# Locating a desired value of elastic constant C12 among crystals of three elements

Among 10 crystals of three elements, a crystal with an elastic constant C12 of 73 GPa, within 5 GPa, was sought by calculating the elastic constant C12 of one candidate after another with r2SCAN in the unnamed code.

For each candidate, the mean nearest-neighbour distance had already been calculated. These values are as follows.

```
candidate  structure  mean nearest-neighbour distance (Å)
Zn5CdS6         P3m1                               2.3473
GaInSe3          R32                               2.6223
BaAlGe         P-6m2                               2.8815
MgHgTe2          R3m                               2.8128
ScAl3O6           R3                               1.8826
Al4GaCo5      P4/mmm                               2.4474
HfNbN           P3m1                               2.2193
AlCuAg          P3m1                               2.6104
AlGa2Sb3       I-4m2                               2.6605
ZrTiAg        P4/nmm                               2.8572
```

Among crystals of three elements, a larger mean nearest-neighbour distance has in earlier results mostly gone with a lower elastic constant C12, which served as a guide in choosing the next candidate.

The initial candidate, AlGa2Sb3, has a calculated elastic constant C12 of 19 GPa.

The value being too low, the search turns to Al4GaCo5, which has a smaller mean nearest-neighbour distance (2.4474 Å). Its calculated value is 134 GPa.

From the last two results, a linear estimate points to a mean nearest-neighbour distance of about 2.5604 Å. Among the crystals not yet calculated, AlCuAg lies nearest, at 2.6104 Å, and gives 97 GPa.

Drawing a straight line through the last two points suggests a mean nearest-neighbour distance of roughly 2.7161 Å, and GaInSe3, at 2.6223 Å, is the closest candidate left. Its value is 66 GPa.

The search ended without a match. Taken together, the results and the rule that guided the search place the sought crystal at a mean nearest-neighbour distance between 2.6104 Å and 2.6223 Å, yet none of the remaining candidates falls within that interval. The closest value obtained was that of GaInSe3, at 66 GPa.